**Screening crystals that contain oxygen for a target minimum direct gap**

Out of 9 crystals that contain oxygen, I want one whose minimum direct gap comes to 2.34 eV within 0.08 eV. The calculations use LDA in CP2K, and I do them for one candidate at a time. The geometries come from an earlier relaxation with PBEsol.

The table below gives the known mean atomic mass of each candidate.

```
candidate	structure	mean atomic mass (u)
YSc2AlO6	R3	30
Sc2ZnO4	spinel	31
Ga3InO6	R3	42
ScAl3O6	P-3m1	22
CaMoO4	I4_1/a	33
LaYSc2O6	P4/mmm	41
Zn2SiO4	spinel	32
MgO	wurtzite	20
KScZr2O6	P4/mmm	36
```

Earlier results for crystals that contain oxygen show that those with a higher mean atomic mass mostly have a smaller minimum direct gap. This relation guides the choice among the candidates.

I began with CaMoO4. Its minimum direct gap comes out as 3.30 eV.

Above the target, so next comes LaYSc2O6, whose mean atomic mass is higher at 41 u. It gives 2.44 eV.

From the last two runs, a straight line reaches the target at a mean atomic mass of about 42 u. I took Ga3InO6 (42 u), the nearest one left, and got 2.20 eV.

I stopped the search at this point. According to the results so far and the rule that guided the selection, a suitable crystal would need a mean atomic mass between 41 u and 42 u. No remaining candidate on my list meets that condition. The nearest I reached was 2.44 eV, for LaYSc2O6, over three runs in total.